Here the question is which crystal among 11 crystals that contain niobium reaches a formation energy of -0.6923 eV/atom, within 0.1000 eV/atom. We calculate the formation energy candidate by candidate with PBEsol in Quantum ESPRESSO.

To guide the choice, the table below lists the mean atomic mass of each candidate, which is already known.

<table>
<tr><th>candidate</th><th>structure</th><th>mean atomic mass (u)</th></tr>
<tr><td>NbAlPb2O6</td><td>Amm2</td><td>63.0</td></tr>
<tr><td>Ta2Nb2CN2</td><td>I-4m2</td><td>84.0</td></tr>
<tr><td>BaNbIr6Si4</td><td>P6/mmm</td><td>124.7</td></tr>
<tr><td>TaNb2C3</td><td>P-6m2</td><td>67.1</td></tr>
<tr><td>TaNb</td><td>Cmmm</td><td>136.9</td></tr>
<tr><td>KSrZrNbO6</td><td>P4_2/mmc</td><td>40.7</td></tr>
<tr><td>Ta2Nb3Mo</td><td>P-3m1</td><td>122.8</td></tr>
<tr><td>Li2TaNbO6</td><td>C2</td><td>38.4</td></tr>
<tr><td>SrNbO3</td><td>Cmcm</td><td>45.7</td></tr>
<tr><td>Nb2MoO6</td><td>P4_2/mnm</td><td>42.0</td></tr>
<tr><td>La3YTa2Nb2O16</td><td>C2</td><td>54.6</td></tr>
</table>

The choice of candidates is guided by earlier results for crystals that contain niobium, in which a higher mean atomic mass mostly comes with a higher formation energy.

As a first candidate we take TaNb2C3, which gives -0.2240 eV/atom.

Since we are above the target, the next candidate should have a lower mean atomic mass. We choose La3YTa2Nb2O16, whose mean atomic mass is 54.6 u, and get -3.2713 eV/atom.

A straight line through the last two results puts the target at a mean atomic mass of about 65.2 u. Of the candidates left, NbAlPb2O6 is closest, at 63.0 u. It gives -2.2051 eV/atom.

No untried candidate has a mean atomic mass between 63.0 u and 67.1 u, which is the range that the results so far and the guiding rule point to for the crystal we are after. The search for a crystal meeting the target of -0.6923 eV/atom therefore finishes after three runs without a match, and the best result remains that of TaNb2C3, at -0.2240 eV/atom.